The aim of this search is to find which of 9 crystals that contain indium has an effective hole mass of 2.4 mₑ, within 0.1 mₑ. The effective hole mass is calculated with LAK in VASP 6.6.1 for one candidate at a time. Structural relaxation had been carried out with PBEsol before the properties were calculated. For each candidate, the band gap is already known from earlier calculations. These values are listed below.

```
candidate,structure,band gap (eV)
LuGa2InO6,P-3m1,2.8
YAlIn2N4,Pm,1.5
Y2AlInN4,R3m,1.6
Al2In5As6P,Imm2,1.2
ScGa2InO6,P-3m1,3.0
AlIn2AsP2,I-4m2,1.9
Al3Ga2InAs6,P1,2.0
ScInN2,R3m,2.0
ScInN2,Pmmn,2.5
```

Earlier results suggest a useful rule for crystals that contain indium: where the band gap is larger, the effective hole mass is mostly larger as well. The search followed this rule in choosing candidates.

Starting with Al2In5As6P, the calculated effective hole mass is 0.2 mₑ. With the result too low, ScGa2InO6 is chosen next for its larger band gap of 3.0 eV. It gives 2.4 mₑ. This crystal therefore meets the target of 2.4 mₑ, and no further candidates need to be examined.